## Selecting from point defects in crystals that contain platinum by change in volume per atom

Sought among 11 point defects in crystals that contain platinum: a change in volume per atom of -0.6 %, within 0.1 %. Candidates are calculated one at a time with PBE+D3(BJ) in VASP. The distance to the site's neighbours of the candidates, from earlier calculations:

```
candidate    crystal structure                      defect  mean distance to neighbours (Å)
PtTeSe                    P3m1                     16.7% P                            2.451
TiPtSe4                  P-3m1   S-doped, cell of 24 atoms                            2.439
Pt4Te4Se3S                P3m1                    8.33% As                            2.535
TiPtTe3S                    Pm  Se-doped, cell of 24 atoms                            2.595
PtSn2Se6                 P-3m1  Hf-doped, cell of 36 atoms                            2.676
Pt2TeS3                   P3m1  Cl-doped, cell of 24 atoms                            2.614
HfPtSe3S                  P3m1   I-doped, cell of 24 atoms                            2.699
PtSnSe2S2                 P2/m  Rh-doped, cell of 24 atoms                            2.455
Pt4Te3Se3S2               P3m1  Sb-doped, cell of 36 atoms                            2.619
PtSn2Se2S4                P3m1                      25% Sb                            2.616
ZrPtTeSe3                 P3m1  Sb-doped, cell of 24 atoms                            2.645
```

For point defects in crystals that contain platinum, earlier results link a larger distance to the site's neighbours mostly to a larger change in volume per atom. The choice of candidates follows this.

Candidate 1 is PtTeSe with 16.7% P, with a change in volume per atom of -1.7 %. Below the target, so a larger distance to the site's neighbours is tried next. Pt4Te4Se3S with 8.33% As, at 2.535 Å, gives -0.9 %. A straight line through the last two results puts the target at a distance to the site's neighbours of about 2.567 Å. Nearest among those left is Se-doped TiPtTe3S (2.595 Å), giving -1.2 %. Against the rule of thumb, the result for Se-doped TiPtTe3S moved away from the target. Distance to the site's neighbours alone does not decide it. Search continues. Since the result falls short, the next pick has a larger distance to the site's neighbours: Sb-doped ZrPtTeSe3 at 2.645 Å, yielding -0.6 %. This crystal is the one looked for, and the search ends here.